Our target is an in-plane stress of -4.923 GPa for LiTi2BiO6 (R3), within 0.500 GPa, and the setting to vary is the biaxial strain in the (0001) plane. Each run is a SevenNet-0 calculation in SevenNet 0.13.0. Any answer has to come from a short list, since runs are available at -2, -1, +1 and +2 % and nowhere in between.

The opening run is made at +1 % and returns 2.240 GPa.

So far the value is too high. Since more stretching needs more tensile stress, the next setting to try is -1 %, which gives -2.336 GPa.

A linear estimate from the last two runs points to roughly -2.1 %, so the next run is at -2 %, the nearest available, giving -4.753 GPa.

This falls within the tolerance of the target, and the search ends after three runs.